### Crystals of space group R3m: screening for a target volume per atom

This entry records a search among 10 crystals of space group R3m for one with a volume per atom of 14.501 Å³, to within 0.800 Å³. Candidates are calculated one after another using PET-OMat-S in UPET. The candidates and their known values of the mean atomic mass are listed below.

```
candidate  mean atomic mass (u)
Co7W3Mo3                     96
SrZnTeSe                     90
B5SbAs4                      48
MgZn4SeS4                    49
GaIn2BSb4                   100
NbCrCN                       43
Cd7Te5Se2                   113
AlInAsN                      58
Li2VCo3O8                    26
MgZnO2                       30
```

In earlier work on crystals of space group R3m, crystals with a higher mean atomic mass have mostly shown a larger volume per atom. The next candidate is chosen with this in mind.

The search began with Cd7Te5Se2. Its volume per atom came out as 34.454 Å³. Too high. Following the rule of thumb, NbCrCN was chosen next for its lower mean atomic mass of 43 u, and it gave 10.135 Å³. Drawing a straight line through the previous two results pointed to a mean atomic mass of about 56 u. Among those left, AlInAsN (58 u) was closest. Its result was 19.018 Å³. The straight line through the two latest results met the target at a mean atomic mass of about 50 u, and MgZn4SeS4, at 49 u, was the nearest candidate left. It gave 21.446 Å³. Against expectation, MgZn4SeS4 gave a result further from the target. The mean atomic mass does not account for everything, and the search goes on. As the value is too high, the search moved to a lower mean atomic mass, choosing B5SbAs4 (48 u). The calculation gave 14.867 Å³. The result matches the target of 14.501 Å³, so this is the crystal that was looked for. The search took five runs.